# Search among crystals that contain silicon for a set minimum direct gap

Search among 11 crystals that contain silicon for a minimum direct gap of 6.513 eV, tolerance 0.200 eV. Method: PBE0@PBE in GPAW 26.7.0, one candidate per run. Geometry relaxation was done with a different method, PBEsol, before these calculations.

For every candidate, the mean atomic mass is known in advance. It is given below.

```
candidate	structure	mean atomic mass (u)
ZnSiP2	I-42d	38.9
Si2GeN4	Cc	26.4
ZrSiO4	P-42_1m	30.6
Zn2SiSnO6	R3	37.4
SiGeO4	P321	27.5
HfSi5N8	I-4	30.8
HfPtSi	half-Heusler	133.9
Si2P2O	Cmc2_1	26.8
SiO2	P6_3/mmc	20.0
Si9Ge	Imm2	32.5
K2Hg3Si2S8	C2	66.2
```

Earlier results on crystals that contain silicon are used here. In that group, the minimum direct gap is mostly smaller where the mean atomic mass is higher.

HfPtSi is calculated first and gives 3.422 eV.

Too low. Next is a crystal with a lower mean atomic mass: K2Hg3Si2S8, at 66.2 u. It gives 3.870 eV.

Too low, so we look for a lower mean atomic mass. SiO2 has 20.0 u. It gives 7.937 eV.

Linear estimate from the last two results: mean atomic mass near 36.2 u. Closest remaining candidate: Zn2SiSnO6, at 37.4 u. Result: 5.137 eV.

A linear estimate puts the target at about 28.8 u in mean atomic mass. The nearest candidate left is SiGeO4, with 27.5 u. Result: 6.612 eV.

That matches the target of 6.513 eV. This is the crystal sought.